Using PET-MAD-S 1.6 in UPET 0.3.1, we calculate the bulk modulus of 16 crystals that contain molybdenum one by one until a value of 178 GPa, within 5 GPa, is found. Earlier calculations provide the formation energy of each candidate, listed as follows.

| candidate | formation energy (eV/atom) |
|---|---|
| VWMoSi6 (Fmm2) | -0.3959 |
| TaMo2N3 (P-3m1) | -0.7059 |
| Ti2MoN3 (P-3m1) | -1.4106 |
| VMoSi2 (Pmmm) | -0.1567 |
| Zr3HfMo2N6 (P-3m1) | -1.1833 |
| WMoSi4 (Cmmm) | -0.3864 |
| Ti3Mo3C2N4 (P3m1) | -0.9134 |
| Zr2MoN3 (P-3m1) | -1.3930 |
| TaNbMo2 (Heusler) | -0.1542 |
| TaMo6 (Fmmm) | -0.0296 |
| ScVMo2 (P2/m) | 0.0999 |
| MoB2 (P6/mmm) | -0.2835 |
| Nb2Mo3N5 (P-6m2) | -0.7887 |
| HfTiMo2N4 (P2/m) | -1.1139 |
| Ti2NbMoC4 (P2/m) | -0.7194 |
| HfMoN2 (P-3m1) | -0.9954 |

For crystals that contain molybdenum, earlier results indicate that the bulk modulus is mostly lower where the formation energy is higher. This trend guides the search. The calculation begins with ScVMo2 and yields 163 GPa. This is below the target, so a crystal with a lower formation energy is next: TaMo6, with -0.0296 eV/atom. It gives 174 GPa. It is the crystal that was looked for, and the search ends here.